# The share of Cd replaced by Zn at which CdS (wurtzite) reaches a target lattice parameter a

At which share of Cd replaced by Zn does the lattice parameter a of CdS (wurtzite) reach 4.21 Å, within 0.02 Å? PBE calculations in VASP answer this. The set of possible settings consists of 0, 33.3, 66.7, 83.3 and 100 % and nothing in between.

We begin with 100 %. The result is 3.85 Å. The first run uses the extreme setting and gives a value that is too low. Only settings on one side remain, so the search moves to 83.3 %, which gives 3.90 Å. That moves toward the target but falls short, so the next run is at 33.3 %, which yields 4.08 Å. We continue in the same direction to 0 % and get 4.20 Å. With this run the target 4.21 Å is met within the tolerance. The search is complete after four runs.

The table lists every run described above, in the order in which we make them.

| share replaced (%) | a (Å) |
|---|---|
| 100 | 3.85 |
| 83.3 | 3.90 |
| 33.3 | 4.08 |
| 0 | 4.20 |